This entry searches 12 crystals of space group C2/m for a band gap of 3.042 eV, allowing a deviation of 0.100 eV. Each candidate is calculated separately with r2SCAN in VASP.

Previous calculations have established the formation energy of all candidates. The values are collected in the table that follows.

```
candidate   formation energy (eV/atom)
Mg4NiO5                         -2.676
AlGa2Ag3O6                      -1.708
Ta2Nb3C5                        -0.716
Hf4CN3                          -1.839
ZrTiSn2S8                       -1.010
Ta3W2C5                         -0.340
Sc4Ga3N7                        -1.327
LaLuS3                          -2.298
Al2GaTe3                        -0.253
MoPb2O5                         -1.837
BaAg2SnS4                       -0.751
Mg2GeSn2O8                      -2.140
```

Among crystals of space group C2/m, a higher formation energy has generally gone together with a smaller band gap in earlier results, and the search makes use of this. For Hf4CN3, the first candidate, the calculation yields 0.000 eV. This is too low, so a crystal with a lower formation energy is taken next: LaLuS3, whose formation energy is -2.298 eV/atom. It gives 2.243 eV. A straight line through the preceding two results points to a formation energy of about -2.462 eV/atom. The candidate nearest this value is Mg4NiO5 (-2.676 eV/atom), for which 2.970 eV is obtained. Since this result is within the tolerance, the crystal in question is the one looked for.